**Finding the pressure at which Ga4As3P (P3m1) reaches a target lattice parameter a**

At which pressure does the lattice parameter a of Ga4As3P (P3m1) reach 3.95 Å, within 0.01 Å? Calculations with PBE in VASP answer this. Calculations can be done at 0, 1.5, 3, 4.5 and 6 GPa and at no other setting.

A first calculation at 0 GPa yields 4.01 Å. It is known that pressure usually shortens the lattice parameters. With the current value too high, the search continues at 1.5 GPa, which yields 3.98 Å. The last two runs, joined by a straight line, point to about 3.0 GPa. At 3 GPa, the nearest setting available, the result is 3.95 Å. With 3.95 Å at 3 GPa, the target of 3.95 Å is met after three runs.